The strain along [100] under uniaxial stress is varied until the uniaxial stress of CuAg5Sn2 (Pm) equals -0.94 GPa to within 0.20 GPa. Each run is a calculation with PBE in VASP 6.6.1. Calculations are available only at the following settings: -3, -1.5, +1.5 and +3 %.

At -3 %, the starting point, the calculation returns -1.89 GPa.

At this stage the result is too low. It is known that more stretching needs more tensile stress. The search therefore moves to -1.5 %, where the calculated value is -1.01 GPa.

The result matches the target within the tolerance, and the workflow stops after two runs.